**Crystals that contain sulfur: a search by minimum direct gap**

The task is to find, among 11 crystals that contain sulfur, a crystal whose minimum direct gap is 0.561 eV within 0.060 eV. I run revPBE+D3(BJ) in GPAW for one candidate after another. I took crystal structures that had already been relaxed with PBE+D3(BJ). The mean atomic mass is known for all candidates. The table below shows it.

| candidate | mean atomic mass (u) |
|---|---|
| BiSb3Te3S3 (Cm) | 105.32 |
| SnSeS (C2/m) | 76.58 |
| In2SeS (P3m1) | 85.17 |
| Sb4SeS5 (Cm) | 72.63 |
| AlInS3 (Cm) | 47.60 |
| Sb2TeSeS (R3m) | 96.43 |
| InS (R3m) | 73.44 |
| GeSnSe3S (Cm) | 76.72 |
| Ga2In2SeS3 (P3m1) | 68.03 |
| SnS2 (CdI2 type) | 60.94 |
| InS (P6_3/mmc) | 73.44 |

To pick candidates, I rely on what earlier results show for crystals that contain sulfur: those with a higher mean atomic mass mostly have a smaller minimum direct gap.

The first candidate is AlInS3, and its minimum direct gap comes out as 1.994 eV. Since the value is too high, I move to In2SeS, whose mean atomic mass is higher at 85.17 u. The result is 0.583 eV. That fits 0.561 eV within the tolerance, and the search ends after two runs.